## Search of crystals that contain calcium for a wanted formation energy

For 11 crystals that contain calcium, the aim was to find one with a formation energy of -0.54 eV/atom, within 0.10 eV/atom. The formation energy was obtained one candidate at a time, with MACE-MPA-0 in MACE.

Earlier calculations have already provided the mean nearest-neighbour distance of every candidate. These values are listed here:

```
candidate	mean nearest-neighbour distance (Å)
Ca2TaBiO6 (I4/m)	2.13
BaSr2CaZr4O12 (Imm2)	2.17
SrCaZr2O6 (I-42m)	2.20
Ba3CaPd2O6 (C2)	2.23
Ca4CSI2 (C2/m)	2.77
SrCa2BiP (P4/mmm)	2.93
CaLaMg4 (F-43m)	3.29
Ca4SnAs (I4mm)	3.13
Ca2Zn5O7 (R3m)	2.04
SrCaCu2Se4 (P4/mmm)	2.64
BaCaIrO4 (I4mm)	2.16
```

For crystals that contain calcium, a larger mean nearest-neighbour distance has been found in earlier results to go mostly with a higher formation energy. The choice was guided by this. The first candidate taken was SrCa2BiP, and its formation energy came out as -0.90 eV/atom. Too low a result was obtained, and the next candidate, Ca4SnAs, was picked for its larger mean nearest-neighbour distance of 3.13 Å. Its result is -0.73 eV/atom. To bring the result up, CaLaMg4 was taken next, as its mean nearest-neighbour distance of 3.29 Å is larger. It gave -0.11 eV/atom. No crystal meeting the criteria was identified in three runs. A mean nearest-neighbour distance in the range 3.13 Å to 3.29 Å is indicated by the results and by the rule used for the search, but no candidate that has not yet been tried lies in that range. The best result, -0.73 eV/atom, was obtained for Ca4SnAs.